### Biaxial strain in the (0001) plane required for a target in-plane stress in RhRu9 (P-6m2)

This record addresses the following question: at which biaxial strain in the (0001) plane does the in-plane stress of RhRu9 (P-6m2) reach 9.140 GPa, within 1.000 GPa? The answer is determined by calculations with GFN1-xTB in tblite. Calculations are available only at the following settings: -2.4, -1.2, +1.2 and +2.4 %.

The run at +1.2 %, the first of the series, gives 4.885 GPa. As more stretching needs more tensile stress, and the value obtained so far was too low, the search continued with +2.4 %. The result was 8.934 GPa. With this result the target of 9.140 GPa is met within the tolerance, and the search ends.